For InAs (wurtzite), we looked for the pressure at which the mean nearest-neighbour distance was 2.602 Å, give or take 0.002 Å. We ran PET-MAD-S 1.6 in UPET 0.3.1 at one setting after another. We could only run calculations at 0, 1, 2 and 3 GPa, so we limited the search to these settings.

At 0 GPa, the first calculation gave 2.642 Å.

At this point the value was too high. We knew that pressure usually brings the atoms closer together, so we chose 2 GPa as the next setting, on the side that this pointed to. It gave 2.613 Å.

A linear estimate from the last two runs put the target near 2.8 GPa. We used 3 GPa, the closest setting we could take, and obtained 2.601 Å.

Since this was close enough to the target of 2.602 Å, no further runs were needed.